Using MACE-MPA-0 in MACE, we look through 12 crystals that contain zinc one by one for a longitudinal speed of sound of 8.1 km/s, within 0.1 km/s. Below, each candidate is listed with its known mean atomic mass.

| candidate | mean atomic mass (u) |
|---|---|
| MgZn4Cd3O8 (Pm) | 47 |
| Mg2Zn2SiSnO8 (Imm2) | 32 |
| ScZnAu6 (Cm) | 162 |
| ZnCd3Si2Ge2O12 (P1) | 40 |
| SrZnAl2As (P3m1) | 56 |
| Zn5TeSe2S2 (Imm2) | 68 |
| HfZn2O4 (spinel) | 53 |
| Zn3CdSeS3 (Amm2) | 60 |
| ZnSnSbP (Pmm2) | 84 |
| ScZn2Al3O8 (Cm) | 27 |
| Mg2ZnS3 (P3m1) | 35 |
| Sc3ZnGaCdO8 (R3m) | 36 |

Among crystals that contain zinc, a higher mean atomic mass has mostly gone with a lower longitudinal speed of sound in earlier results. We use this to choose the next candidate. For ScZnAu6, the first candidate, the calculated longitudinal speed of sound is 3.0 km/s. Since the value is too low, a crystal with a lower mean atomic mass comes next. That is MgZn4Cd3O8, at 47 u, and it yields 5.1 km/s. The result is too low. Choosing a lower mean atomic mass, we take ScZn2Al3O8, whose mean atomic mass is 27 u, and get 8.1 km/s. This crystal is the one sought, which ends the search after three runs.